## Search for a specified Debye temperature in crystals that contain oxygen

This section identifies which of 13 crystals that contain oxygen reaches a Debye temperature of 176.06 K to within 10.00 K. Each candidate is calculated in turn with HSE06 in the unnamed plane-wave code.

Values of mean nearest-neighbour distance for all candidates, known from earlier calculations, are collected in the table below.

| candidate | structure | mean nearest-neighbour distance (Å) |
|---|---|---|
| Ba2AgSbO6 | I4/m | 2.1412 |
| Ca2Ti2O5 | P4/mmm | 2.0863 |
| Rb2O | antifluorite | 2.9331 |
| LaWO4 | Cmmm | 2.0181 |
| AlIrO4 | I4_1md | 1.8738 |
| KBaTa2O6 | Fm-3m | 2.1847 |
| Y3InO | Pm-3m | 2.5804 |
| TiGeN2O | Cc | 1.7948 |
| InSb2BrO4 | P4/mmm | 2.3170 |
| Ca6SiGeO2 | P4/mmm | 2.5487 |
| Y3MgO | Pm-3m | 2.6164 |
| Ba2TiTaO6 | Fm-3m | 2.1833 |
| Ca2SiGeO6 | Fm-3m | 1.9486 |

Among crystals that contain oxygen, a larger mean nearest-neighbour distance mostly goes with a lower Debye temperature, according to earlier results. The search uses this trend.

The first candidate is Ba2AgSbO6, with a calculated Debye temperature of 336.79 K.

Being above the target, the result calls for a larger mean nearest-neighbour distance. The next candidate, Ca6SiGeO2 at 2.5487 Å, gives 512.81 K.

The value for Ca6SiGeO2 lies further from the target than expected from the mean nearest-neighbour distance. This shows that the mean nearest-neighbour distance is not all that counts. The search proceeds. Since the result exceeds the target, the next candidate has a larger mean nearest-neighbour distance. This is Rb2O (2.9331 Å), which gives 172.00 K.

It is the crystal that was looked for, and the search ends here.